### Finding the biaxial strain in the (100) plane that gives ZrTiSi2 (P2_1/m) the wanted density

We want to find the biaxial strain in the (100) plane that brings the density of ZrTiSi2 (P2_1/m) to 5.082 g/cm³, within 0.010 g/cm³. The density is calculated with PBEsol, using Quantum ESPRESSO 7.5. Only the settings 0, +1, +2 and +3 % can be used for the calculations.

A first run at +1 % gives 5.003 g/cm³.

With the result too low, the choice of the next setting follows from the fact that stretching a crystal usually lowers its density. Running 0 % gives 5.077 g/cm³. That result is close enough to 5.082 g/cm³, and the search stops.